Which of 8 crystals of space group Imm2 that contain selenium has a band gap of 1.023 eV, to within 0.050 eV? We calculate the band gap for one candidate at a time, using HSE06@PBE in GPAW. The calculations were done on structures relaxed beforehand with a separate method, LDA. Before any calculation, the mean atomic mass of all candidates is known. It is listed below.

\begin{tabular}{lr}
\hline
candidate & mean atomic mass (u) \\
\hline
MgZn2Se3 & 65.3 \\
Zn4PbSe5 & 86.4 \\
Hg4PbSe5 & 140.4 \\
ZnCd2Te2Se & 104.1 \\
Mg4PbSe5 & 69.9 \\
Y4Te4SeS & 97.7 \\
Li2Bi2Se3S & 87.6 \\
Na2Bi2Se3S & 91.6 \\
\hline
\end{tabular}

For crystals of space group Imm2 that contain selenium, earlier results indicate that mean atomic mass and band gap mostly run against each other. A higher mean atomic mass tends to mean a smaller value of band gap, and we let this steer the search.

1. We start with Zn4PbSe5, for which the calculation gives 1.603 eV.
2. This is too high, so we turn to a crystal with a higher mean atomic mass: ZnCd2Te2Se, whose mean atomic mass is 104.1 u. It gives 1.480 eV.
3. Since the result is too high, we choose Hg4PbSe5, whose mean atomic mass of 140.4 u is higher. The calculation gives 1.046 eV.

We have therefore found the crystal we were looking for, after three runs in total.